Using LDA in GPAW, I searched 11 crystals that contain niobium for a transverse speed of sound of 3.034 km/s, within 0.070 km/s, one calculation at a time.

I started from the known mean atomic mass of each candidate:

```
candidate          mean atomic mass (u)
TiTaNb2 (Heusler)                 103.7
Ba2NbAlO6 (Fm-3m)                  49.1
Nb7Au (Im-3m)                     105.9
NbIr (P4/mmm)                     142.6
NbGe (rock salt)                   82.8
TaNbRuW (F-43m)                   139.7
NbW3 (P4/mmm)                     161.1
TaNbW2 (F-43m)                    160.4
TaNbC2 (P-3m1)                     74.5
Hf3NbC4 (Pm-3m)                    84.6
NbMo (CsCl type)                   94.4
```

Among crystals that contain niobium, earlier results suggest that a higher mean atomic mass mostly goes with a lower transverse speed of sound. That gave me a way to choose.

1. The search opens with TaNbC2, whose transverse speed of sound turns out to be 3.981 km/s.
2. That is too high, so next comes a crystal with a higher mean atomic mass: Nb7Au, with 105.9 u. It gives 2.686 km/s.
3. Fitting a straight line to the last two results suggests a mean atomic mass of about 97.5 u. The nearest remaining candidate, NbMo with 94.4 u, gives 3.026 km/s.

This crystal fits the target of 3.034 km/s, and I stopped there after three runs.